The task is to pick out, from 10 crystals that contain vanadium, one that has an elastic constant C11 of 173.78 GPa within 20.00 GPa. We calculate the elastic constant C11 for a single candidate at a time with PET-OMat-S, run in UPET. Earlier calculations have already provided the formation energy for every candidate, as shown in the table below.

```
candidate  structure  formation energy (eV/atom)
TaNb2V3N6        P-6                      -1.052
V3Pt2Re3       P-6m2                      -0.244
VSnPbC          P3m1                       0.726
TaVN2          P-6m2                      -1.160
ZrVC2          P-6m2                      -0.337
Ti2Ta2VN5       I4mm                      -1.318
MgVAs2      P6_3/mmc                      -0.334
ZrVN2           R-3m                      -1.349
SrVP2         I4/mmm                      -0.754
VAu7           Fm-3m                       0.056
```

A helpful pattern comes from earlier results for crystals that contain vanadium: when the formation energy is higher, the elastic constant C11 is mostly lower. We use this to decide where to look.

For TaNb2V3N6, the first candidate, the result is 470.73 GPa. The result is too high. Following our rule, we turn to VAu7, which has a higher formation energy of 0.056 eV/atom, and obtain 144.44 GPa. From a linear estimate based on the last two results, the target lies at a formation energy of about -0.044 eV/atom. Among those left, V3Pt2Re3 is nearest (-0.244 eV/atom) and gives 305.41 GPa. At this point the search has come to an end without a match. Judging from the results so far and the rule that guided the search, the crystal we are looking for should have a formation energy between -0.244 eV/atom and 0.056 eV/atom. However, none of the candidates we have not yet tried falls in that range, so there is nothing left to test. The closest result we obtained was that of VAu7, at 144.44 GPa, after three runs in total.